# Screening of crystals that contain tellurium for a chosen volume per atom

This search covers 13 crystals that contain tellurium. It looks for a volume per atom of 27.7 Å³, within 0.4 Å³. Each run is a PBEsol calculation in GPAW 26.7.0 for a single candidate. For each candidate, the mean atomic mass is already known. It is given below.

| candidate | structure | mean atomic mass (u) |
|---|---|---|
| AuAsTe2 | P3m1 | 131.77 |
| Cu4SiGeTe6 | Cm | 93.37 |
| Zn3CdTeS3 | R3m | 66.54 |
| Zn4Te2SeS | P3m1 | 78.47 |
| MnZnTe2 | Cm | 93.88 |
| TiFeTe | half-Heusler | 77.10 |
| Ba2LaAg5Te6 | C2/m | 122.75 |
| Ge4PbTe3Se2 | Cm | 103.85 |
| Hf4TeSe2S5 | Cm | 96.65 |
| Te8S | C2 | 116.98 |
| Ge2SnTe3 | I4/mmm | 107.80 |
| Ge2Sb2Te3SeS | Cm | 98.07 |
| V3Te4 | C2/m | 94.75 |

Earlier results for crystals that contain tellurium show a trend. Those with a higher mean atomic mass mostly have a larger volume per atom. This guides the choice of candidates.

1. Run 1: Te8S. Result: 30.5 Å³.
2. Since the value is too high, Ge4PbTe3Se2 follows. Its mean atomic mass of 103.85 u is lower. The calculation gives 25.6 Å³.
3. By a straight line through the last two points, the target needs a mean atomic mass of about 109.48 u. Of the remaining crystals, Ge2SnTe3 is closest with 107.80 u. It yields 27.5 Å³.

This is the crystal looked for. The search concludes.